**A target isotopically pure lattice thermal conductivity at 300 K among crystals of three elements**

Among 12 crystals of three elements I want to find one with an isotopically pure lattice thermal conductivity at 300 K of 79.9 W/(m K), within 3.0 W/(m K). The isotopically pure lattice thermal conductivity at 300 K is computed with PBEsol in VASP for one candidate after another. The table below lists the Debye temperature of every candidate, taken from earlier calculations.

| candidate | structure | elastic Debye temperature (K) |
|---|---|---|
| Ca2MgS3 | P-3m1 | 478 |
| HfNiSi | half-Heusler | 421 |
| TiPtSn | half-Heusler | 301 |
| AlB2N3 | I-4m2 | 1362 |
| CsCd4P3 | P4/mmm | 203 |
| GaIn2P3 | P3m1 | 326 |
| Cd3Te2S | P3m1 | 173 |
| Ga2HgS4 | I-4 | 252 |
| MgHg2S3 | Imm2 | 192 |
| B4AsN3 | P-43m | 1227 |
| Si2N2O | Cmc2_1 | 831 |
| Mg3Te2S | I-4m2 | 210 |

Earlier results for crystals of three elements show that those with a higher Debye temperature mostly have a higher isotopically pure lattice thermal conductivity at 300 K. I use this to guide my choice.

1. I start with TiPtSn, whose isotopically pure lattice thermal conductivity at 300 K comes out at 19.4 W/(m K).
2. That is too low, so I turn to a crystal with a higher Debye temperature: Si2N2O, at 831 K. It gives 77.8 W/(m K).

This is near enough to 79.9 W/(m K), and I take this crystal as the one sought.